A target minimum direct gap among crystals of three elements

Below, 12 crystals of three elements are examined one at a time until one has a minimum direct gap within 0.1 eV of 2.8 eV. Each minimum direct gap is calculated with rSCAN in GPAW. The atomic positions and cell shapes were taken from a prior relaxation with r2SCAN.

Before the search, we already know the mean atomic mass of each candidate, as listed below.

| candidate | mean atomic mass (u) |
|---|---|
| Cs3AuS (P6_3/mmc) | 125.55 |
| In5As3P2 (Imm2) | 86.08 |
| Ga5As2P3 (C2) | 59.14 |
| Al2GeSe (I-42d) | 51.39 |
| HfSiC2 (R3m) | 57.65 |
| Cs3AuSe (P6_3/mmc) | 134.93 |
| Sc3InO6 (Pm) | 34.57 |
| Al2CO (I-42d) | 20.49 |
| HfSi3O8 (Fmm2) | 32.56 |
| Zn4SeS3 (Pm) | 54.58 |
| Pb2SeS (R-3m) | 131.36 |
| Cd2TeSe (I-42d) | 107.85 |

For crystals of three elements, earlier results suggest that a higher mean atomic mass usually comes with a smaller minimum direct gap, and the search follows this. Starting with Al2GeSe, we obtain 1.7 eV. Since the value falls short of the target, Al2CO was taken next because of its lower mean atomic mass of 20.49 u. The result is 2.8 eV. This crystal is the one the search was for. It took two runs to find it.